## The volume per atom of LuTaO4 (P2/c) as a function of biaxial strain in the (001) plane

This search seeks the biaxial strain in the (001) plane for which LuTaO4 (P2/c) has a volume per atom of 12.0 Å³, with a tolerance of 0.1 Å³. Each run is a PBE calculation performed in VASP 6.6.1. Within this study, a crystal can be evaluated at -3, -1.5, 0, +1.5 and +3 % only.

Starting at +1.5 %, one obtains 12.8 Å³. The result up to this point is too high. Given that stretching a crystal usually gives it more volume, the setting -1.5 % is examined next. It gives 12.3 Å³. A linear estimate from the last two runs places the target near -3.3 %. The closest setting available is -3 %, which yields 12.0 Å³. This is within the tolerance around the target, and no further runs are needed. The search required three runs in total.